Finding the share of Ti replaced by Hf that gives Ti3VO8 (C222) the wanted lattice parameter a

Using PBEsol in VASP, we look for the share of Ti replaced by Hf at which Ti3VO8 (C222) reaches a lattice parameter a of 5.374 Å, allowing 0.010 Å either way. The available settings are 0, 33.3, 66.7 and 100 %, and no others can be run.

The first result, at 100 %, is 5.527 Å. The first run already used the setting at one end of the range, and the result came out too high. That leaves only the settings on one side, so the next run uses 66.7 %, which gives 5.461 Å.

From a straight line through the last two points, the target should be at roughly 23 %. At 33.3 %, the nearest setting, we get 5.376 Å. With that, the result is inside the tolerance and no further runs are needed.